# Finding the biaxial strain in the (001) plane that gives HfSnS4 (Cmmm) a set in-plane stress

At which biaxial strain in the (001) plane does the in-plane stress of HfSnS4 (Cmmm) come to -1.1 GPa? We accept results within 0.2 GPa. The calculations use PBEsol in VASP 6.6.1. Only the following settings are possible for the runs: -1.5, -0.75, +0.75 and +1.5 %.

The first result, at +1.5 %, is 1.8 GPa. The result was too high, so the setting had to change. From physics, more stretching needs more tensile stress. This points to -0.75 %, which gave -1.0 GPa. So the target of -1.1 GPa is met within the tolerance. It took two runs.